A crystal with a target lattice thermal conductivity at 300 K among crystals of space group P-43m

The question is which of 10 crystals of space group P-43m has a lattice thermal conductivity at 300 K of 39 W/(m K), within 2 W/(m K). The lattice thermal conductivity at 300 K is calculated with PET-OMAD-S in UPET, one candidate at a time.

For each candidate, the Debye temperature is known from previous calculations:

| candidate | elastic Debye temperature (K) |
|---|---|
| In4Sb3P | 197.9 |
| GaIn3As4 | 245.1 |
| GaIn3P4 | 302.9 |
| Zn3HgTe4 | 189.9 |
| Si4GeC3 | 760.9 |
| Zn3CdS4 | 309.7 |
| In4AsP3 | 274.5 |
| Al3InP4 | 416.9 |
| ZnBe3Se4 | 384.7 |
| TaCu3Se4 | 214.4 |

Among crystals of space group P-43m, a higher Debye temperature has mostly gone with a higher lattice thermal conductivity at 300 K in earlier results. That guided the choice here.

For GaIn3P4, the first candidate, the result is 42 W/(m K).

Since the value is too high, the next choice is In4AsP3, whose Debye temperature is lower at 274.5 K. The result is 40 W/(m K).

That meets the target of 39 W/(m K), and the search stops after two runs.